Out of 14 crystals of four elements, we want the one with a formation energy of -0.5306 eV/atom within 0.1000 eV/atom. The formation energy comes from SevenNet-l3i5 calculations in SevenNet, done candidate by candidate.

Before starting, it helps to have the mean nearest-neighbour distance of each candidate at hand. These values come from earlier calculations:

```
candidate    structure  mean nearest-neighbour distance (Å)
Mg3Ag2P2Te      P4/mmm                                2.804
Al5GaSb5As          Pm                                2.634
Pb2Sb3AsO12       P312                                2.033
Sr2Si2GeO8        P4bm                                1.786
Zr2HfSn3O9        Cmmm                                2.175
Au3Bi2PS6        P-3m1                                2.709
Ga2InSbN4        P-42m                                2.053
Zn2Pb3Se2S3        R3m                                2.591
Li3Bi2PS6        P-3m1                                2.662
YAl6InO12           P1                                1.837
CdCu2SiO4        P-3m1                                1.914
TiTaNbC3         P-3m1                                2.213
BaCdPbO4          I4mm                                2.187
Si2SnPbC2         P3m1                                2.138
```

Among crystals of four elements, a larger mean nearest-neighbour distance mostly goes with a higher formation energy, according to earlier results. This tells us where to look first. For Zr2HfSn3O9, the first candidate, the formation energy is -2.3345 eV/atom. That is too low, so next we take a crystal with a larger mean nearest-neighbour distance: Mg3Ag2P2Te, whose mean nearest-neighbour distance is 2.804 Å. It gives -0.3220 eV/atom. Fitting a straight line to the last two results gives an estimated mean nearest-neighbour distance of 2.739 Å. Au3Bi2PS6, at 2.709 Å, is the best match left. It yields 0.0829 eV/atom. The value for Au3Bi2PS6 moved the wrong way, which shows that the mean nearest-neighbour distance is not the whole story. We keep going. To bring the value down we choose a smaller mean nearest-neighbour distance: Zn2Pb3Se2S3 has 2.591 Å and gives -0.5006 eV/atom. This is within the tolerance, so the search ends with this crystal after four runs.